# Finding the share of Ga replaced by Al that gives Ga2TeSeS (Cc) a chosen Debye temperature

This search looks for the share of Ga replaced by Al that gives Ga2TeSeS (Cc) a Debye temperature of 196.8 K, to within 1.0 K. Each run is a SevenNet-0 calculation in SevenNet. The possible settings are 25, 50, 75 and 100 %. Values between them were not calculated.

The first run, at 75 %, gives 205.4 K. The value is too high. With only one run, the direction is unclear. A run at 25 % gives 186.3 K. A straight line through the last two runs reaches the target at about 52 %. The nearest available setting is 50 %. It gives 196.8 K. This is close enough to the target. The search took three runs in all.